# Looking through films that contain barium for a crystal of the right work function

Here the search is over 10 films that contain barium for a work function of 2.625 eV, allowing 0.050 eV. The calculations are done one at a time with PBEsol in the unnamed plane-wave code.

For each candidate we already have the mean nearest-neighbour distance from earlier calculations:

```
candidate	crystal structure	film	mean nearest-neighbour distance (Å)
Ba2CoAg2Se2O2(100)	I4/mmm	6.0 Å	2.37
BaPdAs(11-20)	–	9 Å, Pd at the surface	2.71
Ba3IrO6(010)	C2/m	12.0 Å	2.13
Ba3Mn6Sb2P4(101)	–	11 Å, Sb at the surface	2.46
RaBa2(110)	–	11 Å, Ba at the surface	4.26
BaMo3Se3(10-10)	P6_3/m	7.7 Å	2.69
BaFe2As2(100)	I4/mmm	5.9 Å	2.46
Ba2Sr6Y(10-11)	–	10 Å, Y at the surface	3.82
BaSrCa8(110)	P4/m	12.4 Å	3.82
Ba3Tl2Mo15Te15(0001)	–	11 Å, Tl at the surface	2.79
```

Among films that contain barium, the earlier results show a trend: a larger mean nearest-neighbour distance mostly comes with a smaller work function. This tells us where to look.

Starting with Ba2CoAg2Se2O2(100), the calculated work function is 3.597 eV. That is too high, so the next candidate should have a larger mean nearest-neighbour distance: Ba2Sr6Y(10-11), with 3.82 Å. It gives 2.622 eV. This crystal matches the target within tolerance, which ends the search.